### Locating the strain along [110] under uniaxial stress at which BaTiO3 (cubic perovskite) reached the desired volume per atom

In this section, the strain along [110] under uniaxial stress was sought at which the volume per atom of BaTiO3 (cubic perovskite) reached 12.86 Å³ to within 0.01 Å³. The runs were made with rigid-ion Morse in LAMMPS. Calculations could be performed at 0, +0.5, +1 and +1.5 %, and at these settings alone.

A first run was made at 0 %. It gave 12.82 Å³.

The current result was too low. As stretching a crystal usually gives it more volume, the setting was moved to +1 %, where the value came out at 12.89 Å³.

By a linear estimate through the last two points, the target lay at about +0.57 %. At +0.5 %, the nearest setting that could be used, the result was 12.86 Å³.

Since the value was within the tolerance, the search concluded, having required three runs in all.